Which strain along [0001] under uniaxial stress gives Mn6GaBi (P-6m2) a volume per atom of 13.61 Å³, to a tolerance of 0.01 Å³? Runs with PBE in VASP 6.6.1 settle the question. The available runs are limited to the settings -0.8, 0, +0.8 and +1.6 %.

The initial run is made at +1.6 % and gives 13.69 Å³.

The search has so far produced a value that is too high. Because stretching a crystal usually gives it more volume, it proceeds to +0.8 %, where the result is 13.63 Å³.

Since the last step helped but fell short, the setting is taken further, to 0 %, where the result is 13.60 Å³.

This falls within the tolerance of the target, so the search ends.

The runs, interpolated, put exactly 13.61 Å³ at a setting of about +0.267 %.